**Screening crystals that contain cadmium for a given band gap**

Among 17 crystals that contain cadmium, I searched for one whose band gap equals 5.716 eV to within 0.200 eV, using HSE06 calculations in VASP, one candidate at a time. I took the geometries from a prior relaxation with PBE.

The table below gives the known mean atomic mass for every candidate.

```
candidate             mean atomic mass (u)
CaCdSeS (Pmm2)                        65.9
Cd3Hg3TeSe2S3 (P31m)                 110.1
CaCdF4 (Pmmn)                         38.1
CaCdCo4O8 (F-43m)                     36.9
MgCd2O3 (P3m1)                        49.5
Cs2CdFeC6N6 (Fm-3m)                   36.9
Cd4TeSe3 (P-43m)                     101.8
Cs2CdF4 (I4/mmm)                      64.9
Mg2ZnCd3Se5S (P3m1)                   73.2
Cd6TeSe2S3 (P3m1)                     88.0
CdHgS2 (R3m)                          94.3
Mg2ZnCdSe4 (P-42m)                    67.8
CdF2 (P4_2/mnm)                       50.1
Cd4TeSe3 (P3m1)                      101.8
Cd5HgTe2SeS3 (Pm)                     99.4
Cd3SeS2 (I-4m2)                       80.1
ZnCd3TeSe3 (R3m)                      95.9
```

In earlier results for crystals that contain cadmium, the ones whose mean atomic mass is higher mostly have a band gap that is smaller. This trend, which I apply only within crystals that contain cadmium, guided the choice.

The band gap of Cd3SeS2, the first candidate, is 1.776 eV. To raise the result, I turned to Cs2CdFeC6N6, which has a lower mean atomic mass of 36.9 u. Its result is 5.645 eV. The search therefore ends here, with this crystal as the one sought.